**Biaxial strain in the (001) plane needed for a chosen strain normal to the plane in SnPbO3 (I4/mcm)**

We look for the biaxial strain in the (001) plane at which SnPbO3 (I4/mcm) has a strain normal to the plane of 0.684 %, within 0.100 %. The runs use PBEsol in Quantum ESPRESSO. The search is limited to -1.5, -0.75, +0.75 and +1.5 %. Runs at other settings are not possible.

A first calculation at +1.5 % returns −1.186 %. The value so far is too low. Since a crystal that is stretched in a plane usually gets thinner across it, the next setting is +0.75 %. It gives −0.612 %. From the last two runs, a straight line hits the target at roughly −0.94 %. At −0.75 %, the closest setting, the result is 0.661 %. That matches 0.684 % within the tolerance, and the search is done.